The density of ZnCdBr2Cl2 (Cm) depends on the biaxial strain in the (100) plane. The aim is a value of 4.47 g/cm³, within 0.01 g/cm³. The runs use r2SCAN+D3(BJ) in VASP. Calculations are available only at 0, +1, +2 and +3 %.

The search starts at 0 %. The result is 4.53 g/cm³. A result that is too high calls for a change of setting. The change is chosen because stretching a crystal usually lowers its density. +2 % is taken next. It yields 4.42 g/cm³. The straight line through the last two points gives +1.1 %. The nearest possible setting is +1 %. There the value is 4.47 g/cm³. The result matches the target of 4.47 g/cm³ within the tolerance. No further run is needed.